Screening crystals of space group Pm for a target Debye temperature

The aim is to find, among 10 crystals of space group Pm, a crystal whose Debye temperature is within 8.0 K of 204.3 K. Each candidate is calculated in turn with PET-OMat-S in UPET 0.3.1. Values of volume per atom for all candidates, taken from earlier calculations, are as follows.

```
candidate      volume per atom (Å³)
HfTaW2Si4                    15.282
TaNiIr2Si4                   14.230
ZrTi3Si3Ge                   16.016
Ni2Pd2Si3Ge                  14.047
La2ScTiO6                    15.857
CoAgPdSn                     16.378
Cd4Te2SeS                    32.038
Zn7HgTe7Se                   29.667
ZrIrMo2Si4                   14.997
CoNi6IrSi4Ge4                13.169
```

For crystals of space group Pm, earlier results indicate that the Debye temperature is mostly lower where the volume per atom is larger. This guides the choice.

First, TaNiIr2Si4 is calculated, giving 215.0 K. Being too high, the result calls for a larger volume per atom. HfTaW2Si4, with 15.282 Å³, gives 386.8 K. Contrary to the rule of thumb, the result moved away from the target with HfTaW2Si4. Factors other than the volume per atom play a role, and we go on. Since the result is too high, we turn to a larger volume per atom and take Zn7HgTe7Se (29.667 Å³). It gives 202.0 K. This result is within tolerance of the target, so this is the crystal sought.